LiScTeS (Pmm2): minimum optical phonon frequency against biaxial strain in the (001) plane

At which biaxial strain in the (001) plane does the minimum optical phonon frequency of LiScTeS (Pmm2) reach 87.8 cm⁻¹, to within 0.9 cm⁻¹? Calculations with PBEsol in VASP answer this. Runs are possible only at -3, -2, -1 and 0 %.

Starting at 0 %, the value comes out at 75.9 cm⁻¹. The first run used the setting at one end of the range, and its value was too low. Only settings on one side remain, so -2 % is next. It gives 87.5 cm⁻¹. This is close enough, and the search ends.